The surface energy is calculated with EAM in LAMMPS 22 Jul 2025 for one candidate at a time, until one of 15 films with (111) faces gives 1.21 J/m² within 0.04 J/m². Earlier calculations give the following values of mean nearest-neighbour distance for the candidates.

```
candidate   crystal structure    film  mean nearest-neighbour distance (Å)
NiCu3(111)         Cu3Au type   4.1 Å                                2.496
Al3Ag(111)         Cu3Au type   9.3 Å                                2.819
Al2Pd(111)       antifluorite  17.2 Å                                2.582
Al2Cu(111)       antifluorite  13.2 Å                                2.445
Ag3Pd(111)         Cu3Au type  11.8 Å                                2.799
Au(111)                   fcc   9.3 Å                                2.779
Ni(111)                   fcc  14.0 Å                                2.476
Co(111)                   fcc  16.2 Å                                2.489
AuPd3(111)         Cu3Au type   4.5 Å                                2.692
AlCu3(111)         Cu3Au type   4.3 Å                                2.523
TiAg3(111)         Cu3Au type   7.1 Å                                2.861
Al(111)                   fcc   9.2 Å                                2.858
PdPt3(111)         Cu3Au type  11.4 Å                                2.700
FeNi3(111)         Cu3Au type   6.1 Å                                2.489
Fe3Ni(111)         Cu3Au type   6.0 Å                                2.446
```

Earlier results for films with (111) faces show that those with a larger mean nearest-neighbour distance mostly have a lower surface energy. This is used to guide the choice of candidates.

For Al(111), the first candidate, the surface energy comes out as 0.87 J/m².

Too low. A smaller mean nearest-neighbour distance is chosen next, that of PdPt3(111) (2.700 Å), which yields 2.02 J/m².

The linear estimate based on the last two results is a mean nearest-neighbour distance of 2.811 Å. Al3Ag(111), with 2.819 Å, is the closest candidate left, and 0.95 J/m² is obtained.

From a straight line through the two latest results, a mean nearest-neighbour distance of about 2.790 Å is expected. Of the remaining crystals, Ag3Pd(111) (2.799 Å) is nearest, giving 1.03 J/m².

This is too low, so a crystal with a smaller mean nearest-neighbour distance is taken next: Au(111), with 2.779 Å. It gives 1.20 J/m².

With five runs made in total, this crystal is identified as the one sought.